Using LDA in SIESTA, we searched for the pressure at which the density of GePbC2 (P3m1) came to 8.499 g/cm³, within 0.020 g/cm³. We were able to run the calculations at 0, 1, 2 and 4 GPa and at no other settings.

The first setting tried was 0 GPa, and the result was 8.420 g/cm³. At this point the value was too low. From physics, pressure raises the density. Following this, 1 GPa was run next and gave 8.510 g/cm³. The result was within the tolerance, and the search ended here after two runs.